Picking a crystal by its volume per atom from crystals that contain niobium

Among 14 crystals that contain niobium, we want one whose volume per atom comes to 14.8 Å³, within 0.6 Å³. The calculations use PBE in VASP, one candidate at a time. The mean atomic mass is already known for every candidate. Here it is:

| candidate | mean atomic mass (u) |
|---|---|
| NbSnSe4 (Imma) | 87.92 |
| NbSb3 (Cu3Au type) | 114.55 |
| ZrNbTe3 (P2_1/m) | 113.39 |
| NbInS4 (P4/mmm) | 55.99 |
| NbC2 (P4/nmm) | 38.98 |
| NbMo2Te6 (P-3m1) | 116.71 |
| Nb2PdSe5 (Immm) | 85.89 |
| NbSn2 (fluorite) | 110.11 |
| Nb8H (Fm-3m) | 82.70 |
| La2NbO5 (I4/m) | 56.34 |
| NbSi2 (P6_222) | 49.69 |
| NbAl2C2 (P6/mmm) | 34.18 |
| HfNbTe4 (P-3m1) | 130.30 |
| Ti2NbC3 (I4/mmm) | 37.45 |

Earlier results for crystals that contain niobium show that those with a higher mean atomic mass mostly have a larger volume per atom. We use this to guide our choice.

We begin with NbSn2, and the result is 25.6 Å³. Since the result is too high, the next candidate should have a lower mean atomic mass. We take NbSi2 (49.69 u) and get 14.7 Å³. This is the one we were after, with the target of 14.8 Å³ met, and the search ends after two runs.